## Search for a chosen volume per atom among crystals that contain gallium

Which of 9 crystals that contain gallium has a volume per atom of 13.409 Å³, within 0.500 Å³? The volume per atom is calculated for one candidate at a time, with PBEsol in GPAW. Each candidate's mean atomic mass is known beforehand, as listed below.

| candidate | structure | mean atomic mass (u) |
|---|---|---|
| ZnBeGaCuS4 | I-4 | 42 |
| GaAgAu2 | F-43m | 143 |
| Na2GaIn | F-43m | 58 |
| Li4AlGaRh2 | P-4m2 | 41 |
| ZnGa2S4 | P1 | 48 |
| Ga3InSb4 | P3m1 | 101 |
| GaIn3Sb4 | Pmm2 | 113 |
| GaAgAsBr | Cc | 83 |
| AlGa2Sb3 | P3m1 | 89 |

The search was guided by earlier results for crystals that contain gallium. In these, the volume per atom is mostly larger where the mean atomic mass is higher.

AlGa2Sb3 is calculated first. Its volume per atom comes out as 28.734 Å³. This exceeds the target. Li4AlGaRh2 is chosen next, since its mean atomic mass of 41 u is lower. The result is 13.200 Å³. This crystal is the one sought. The search needed two runs in total.